# Candidate search for a specified density among crystals that contain germanium

Among 10 crystals that contain germanium, a crystal with a density of 4.8 g/cm³, within 0.2 g/cm³, was sought. Candidates were calculated one after another using PBE+rVV10L in VASP. Each candidate is listed below with its mean atomic mass, which was known before the search.

| candidate | mean atomic mass (u) |
|---|---|
| Ge4SnPb3 (P-43m) | 128.85 |
| Zr3GeO8 (C2/m) | 39.52 |
| TiWGe (I4mm) | 101.45 |
| ZnGeAs2 (P-4m2) | 71.96 |
| NbWMo2Ge8 (Pmmm) | 87.47 |
| Zr2SiGe (Pmn2_1) | 70.79 |
| LiPd2Ge (Heusler) | 73.10 |
| Ge2Sb2Se5 (P-3m1) | 87.07 |
| Si5Ge (P3m1) | 35.51 |
| Si5Ge3 (P3m1) | 44.79 |

Earlier results for crystals that contain germanium showed that those with a higher mean atomic mass mostly had a higher density. This guided the choice of candidates.

1. The search began with TiWGe, whose density came out as 10.8 g/cm³.
2. The value was too high. The search moved to a lower mean atomic mass with Si5Ge (35.51 u), which gave 2.8 g/cm³.
3. The last two results, joined by a straight line, suggested a mean atomic mass of about 51.99 u. The next run was therefore for Si5Ge3, at 44.79 u, and gave 3.5 g/cm³.
4. A straight line through the last two results put the target at a mean atomic mass of about 62.02 u. Of the remaining candidates, Zr2SiGe came nearest, with 70.79 u, and it gave 6.4 g/cm³.

The search ended without a match. Based on the results so far and the rule that guided the search, the wanted crystal was expected to have a mean atomic mass between 44.79 u and 70.79 u, but none of the untried candidates fell in that range. The closest result was that of Si5Ge3, at 3.5 g/cm³.